Using MACE 0.3.16 with MACE-MPA-0, we calculate the bulk modulus of 12 crystals that contain ruthenium, one at a time, looking for a value of 320.92 GPa within 7.00 GPa.

Earlier calculations give the mean nearest-neighbour distance of each candidate, as listed in the table below.

| candidate | structure | mean nearest-neighbour distance (Å) |
|---|---|---|
| CoRuH3 | Cmcm | 1.671 |
| TiRu6Mo | P-6m2 | 2.695 |
| Sr3Zr2RuO9 | P4/mmm | 2.208 |
| Al3NiRhRu | P4mm | 2.549 |
| Ti2NbRu3 | P4/mmm | 2.667 |
| Sr2NbRuO6 | C2/m | 2.128 |
| CoRu2W | P-6m2 | 2.607 |
| PtRu3 | Cu3Au type | 2.719 |
| NiRuSiGe | P1 | 2.392 |
| PdRuSi2 | Pmn2_1 | 2.422 |
| FeNiRuSi6 | Imm2 | 2.347 |
| RuMo2N3 | Cmc2_1 | 2.123 |

For crystals that contain ruthenium, previous calculations suggest that the mean nearest-neighbour distance and the bulk modulus tend to rise together. We choose the next candidate on that basis.

The search begins with Sr2NbRuO6, for which the result is 152.84 GPa.

The result is below the target, so we move to a crystal with a larger mean nearest-neighbour distance. We choose PtRu3 (2.719 Å), which gives 322.08 GPa.

That matches the target of 320.92 GPa within the tolerance, and the search is complete after two runs.